Task: set the pressure so that the lattice parameter c of NbAl6W (P4/mmm) is 8.46 Å, within 0.01 Å. Method: PET-OMat-S. Program: UPET 0.3.1. Runs are possible only at 0, 4, 8, 12 and 16 GPa.

Start at 12 GPa. The run gives 8.27 Å. The value is too low. We know that pressure usually shortens the lattice parameters. So we move to 8 GPa. The result is 8.32 Å. The last two runs define a straight line. It meets the target near −3.2 GPa. The closest setting is 0 GPa, which gives 8.45 Å. The target 8.46 Å is met within the tolerance. The search ends here.

All runs described above are given below, in order.

```
pressure (GPa)  c (Å)
12               8.27
8                8.32
0                8.45
```